This search looks for the biaxial strain in the (100) plane at which the maximum zone-centre phonon frequency without LO shift of Ga2SbAs (P-4m2) comes to 248.20 cm⁻¹, within 0.80 cm⁻¹. Each run uses PBEsol in GPAW 26.7.0. Only the values -1.6, -0.8, 0, +0.8 and +1.6 % can be sampled in the calculations.

At +0.8 %, the first run gives 240.41 cm⁻¹. This is too low. One run does not show which way to go, so a second run is made at −0.8 %. It gives 247.90 cm⁻¹. The result is within the tolerance, so the search stops. In total we made two runs.